### A target Young's modulus among crystals of four elements

This search asks which of 10 crystals of four elements reaches a Young's modulus of 59.34 GPa, within 10.00 GPa. We use MACE-MPA-0 in MACE 0.3.16 and calculate one candidate at a time.

For each candidate, the volume per atom is known from previous calculations. These values are collected here.

| candidate | volume per atom (Å³) |
|---|---|
| Cu2HgGeS4 (P1) | 20.798 |
| Ba10Al10InPb (Pmm2) | 32.855 |
| Y2ScGaO6 (R3) | 12.959 |
| HfSiGe2O8 (C2/m) | 9.886 |
| Mg4ZnCdO6 (P1) | 12.854 |
| AlIn4As3P2 (R3m) | 27.037 |
| MgZnHgS3 (P3m1) | 23.494 |
| AlCoNO (Pmc2_1) | 11.443 |
| ZrHfVN3 (P-3m1) | 10.884 |
| Y3ScIn2N6 (Pmmm) | 13.740 |

Among crystals of four elements, earlier results show that the Young's modulus is mostly lower when the volume per atom is larger. This guided which candidate we tried. The first candidate is HfSiGe2O8, and its Young's modulus comes out as 317.74 GPa. That is too high. The next candidate should have a larger volume per atom, so we choose AlIn4As3P2, with 27.037 Å³, and obtain 66.14 GPa. This crystal is therefore the one we set out to find, with 59.34 GPa as the target, and no further candidates needed checking.